For 12 crystals that contain selenium, the aim was to find one with a minimum direct gap of 0.64 eV, within 0.09 eV. The minimum direct gap was obtained one candidate at a time, with PBEsol in FLEUR. Before these calculations, the structures were relaxed with r2SCAN. The candidates are listed below together with their mean atomic mass, known from before.

\begin{tabular}{lrr}
\hline
candidate & structure & mean atomic mass (u) \\
\hline
MgSe & R3m & 51.6 \\
MgSe & rock salt & 51.6 \\
GaCuSiSe4 & I-4 & 68.2 \\
InTlSe2 & I4/mcm & 119.3 \\
Pb6SeS5 & C2/m & 123.5 \\
Ge5Te4Se & I4/mmm & 95.3 \\
Ca5SeS4 & C2/m & 40.8 \\
Pb5Te2Se3 & R-3m & 152.8 \\
Cd2TeSe & P-4m2 & 107.8 \\
Sn2SeS3 & R-3m & 68.8 \\
AlCuSeS & Pmm2 & 50.4 \\
Zn3Cd2Te4Se & R3m & 101.0 \\
\hline
\end{tabular}

The candidates were chosen with the help of earlier results for crystals that contain selenium, in which a higher mean atomic mass mostly goes together with a smaller minimum direct gap. The first calculation was done for GaCuSiSe4 and gave a minimum direct gap of 1.40 eV. The result exceeded the target, and Zn3Cd2Te4Se, whose mean atomic mass was 101.0 u, was chosen for its higher mean atomic mass. It gave 0.46 eV. A linear estimate from the last two results places the target at a mean atomic mass of about 94.7 u. The nearest remaining candidate is Ge5Te4Se, at 95.3 u, which gave 0.18 eV. For Ge5Te4Se, the result went the wrong way, which shows that the mean atomic mass does not decide everything. The search was continued from there. To bring the result up, Sn2SeS3 was taken next, as its mean atomic mass of 68.8 u is lower. It gave 0.71 eV. With this value the target of 0.64 eV is reached within the tolerance, and this crystal was taken as the answer after four runs.